For Mn3Co3Sn2 (P4mm), the strain along [100] under uniaxial stress is changed until the mean nearest-neighbour distance is 2.575 Å, within 0.001 Å. All runs are done with PBEsol in VASP 6.6.1. Only the values 0, +0.75, +1.5 and +2.25 % can be sampled in the calculations.

The search begins at 0 %, which gives 2.580 Å.
Run one used the outermost setting, and the value came out too high. The remaining settings are all on one side. The search moved to +0.75 %. This run gave 2.575 Å.
The value is within the tolerance. No further runs are needed. The search took two runs.